We have 11 crystals of four elements. We want one whose minimum direct gap is 2.467 eV, give or take 0.100 eV. The minimum direct gap comes from PBE calculations in SIESTA, one crystal after another.

Earlier calculations give the mean nearest-neighbour distance of each candidate:

| candidate | structure | mean nearest-neighbour distance (Å) |
|---|---|---|
| BaSrZr2O6 | Cmmm | 2.2453 |
| LiNbMoO6 | R3 | 1.8739 |
| Na3CaBiSe4 | P-43m | 2.8769 |
| SrZr2PbO6 | P4/mmm | 2.2591 |
| Zn4TeSeS2 | P3m1 | 2.4092 |
| Sc2GaInS6 | P-3m1 | 2.5384 |
| CaTaNbO6 | F-43m | 2.0723 |
| CaLa4CdSe8 | I-4 | 2.9567 |
| ZrTiPb2O6 | Amm2 | 2.0586 |
| AlIn2AsP2 | P3m1 | 2.5335 |
| Sr2ScNbO6 | Amm2 | 2.1130 |

We use a trend from earlier results. In crystals of four elements, the minimum direct gap is mostly smaller when the mean nearest-neighbour distance is larger. We calculate CaTaNbO6 first. It gives 1.633 eV. Too low. We move to a smaller mean nearest-neighbour distance and pick LiNbMoO6, whose mean nearest-neighbour distance is 1.8739 Å. This gives 2.419 eV. So this is the crystal we were looking for.